To find the strain along [100] under uniaxial stress that gives Zr2HfTiO8 (C222) a mean nearest-neighbour distance of 2.0346 Å within 0.0005 Å, I ran a series of MACE-MPA-0 calculations with MACE. Only a fixed set of settings could be run, namely -3, -2, -1 and 0 %.

A first run at 0 % resulted in 2.0372 Å. It is known that stretching a crystal usually moves its atoms apart. Because the current value was too high, this pointed to -1 % as the next setting, and the run there gave 2.0349 Å. Since this value lies within the tolerance, no further runs were needed, and the search took two runs in total.